## Finding the strain along [100] under uniaxial stress that gives FeAs2 (Pnnm) a chosen uniaxial stress

At which strain along [100] under uniaxial stress does the uniaxial stress of FeAs2 (Pnnm) come to 7.9 GPa, within 0.8 GPa? We determine this with PBEsol in VASP. The available settings are -3, -1.5, +1.5 and +3 %, and no others.

Our first run uses -3 % and returns -8.6 GPa. So far the result is too low, and more stretching needs more tensile stress. The search therefore continues with +1.5 % and obtains 4.2 GPa. A straight line through the two latest results crosses the target near +2.8 %. We therefore calculate at +3 %, the nearest setting, and get 8.2 GPa. This is close enough to the target of 7.9 GPa, which ends the search after three runs.